The task is to find the biaxial strain in the (010) plane at which ScGaO3 (Cm) has a minimum direct gap of 3.645 eV, within 0.007 eV. Each trial is an r2SCAN calculation in the unnamed code. Runs are available at -2.4, -1.6, -0.8 and 0 % only, so the answer must be sought among these settings.

Starting at 0 %, the result is 3.543 eV.
With the first run made at a limit of the range and its value too low, settings on only one side are left for consideration. -1.6 % is selected next. The result is 3.646 eV.
We are within the tolerance, so the search is complete.
If we interpolate between the calculated points, exactly 3.645 eV corresponds to about -1.584 %.